CoPdO2 (R-3m): search over share of Co replaced by Cu for a target volume per atom

Question for this entry: at which share of Co replaced by Cu does the volume per atom of CoPdO2 (R-3m) come to 11.020 Å³ (within 0.040 Å³)? I answer it with CHGNet 0.3.0 runs in the chgnet package. My runs have to be done at one of 0, 25, 50, 75 and 100 %.

I started at 0 % and got 10.765 Å³. My starting point was already at the end of the range, and the result there was too low. That leaves only one direction to go, so the next run was 50 %, which gave 11.159 Å³.

The linear estimate from the last two runs is about 32 %. I used 25 %, the closest setting, and got 10.941 Å³. Neither 25 % nor 50 % gets within tolerance of the target, although 11.020 Å³ lies between their results and they are adjacent settings. I note 25 % as the closest, with 10.941 Å³. A straight line through both results crosses 11.020 Å³ at about 34 %.